Search over biaxial strain in the (0001) plane for NbSiC2 (P3m1), target volume per atom 12.211 Å³ within 0.020 Å³, using PBE in VASP. Choice of setting is restricted to -2.4, -1.6, -0.8 and 0 %.

Beginning at 0 %: 12.348 Å³. The result so far is too high, and stretching a crystal usually gives it more volume. −0.8 % is therefore next and gives 12.214 Å³. The target of 12.211 Å³ is met within tolerance, so the search stops here.